Adjustment of biaxial strain in the (0001) plane to reach a prescribed minimum direct gap for W3MoS8 (R3m)

For W3MoS8 (R3m), the biaxial strain in the (0001) plane giving a minimum direct gap of 1.460 eV within 0.010 eV is located with LDA calculations in GPAW. The calculations were based on structures previously relaxed with PBE+D3(BJ). Only -2.25, -1.5, -0.75 and 0 % are supported as settings for new runs.

At 0 %, a value of 1.603 eV is obtained.

A result above the target was obtained at the very first setting, which lay at one end of the range. Only one direction was therefore left open, and -1.5 % was run next, giving 1.466 eV.

The target of 1.460 eV is thus met within the tolerance, and the search is concluded after two runs.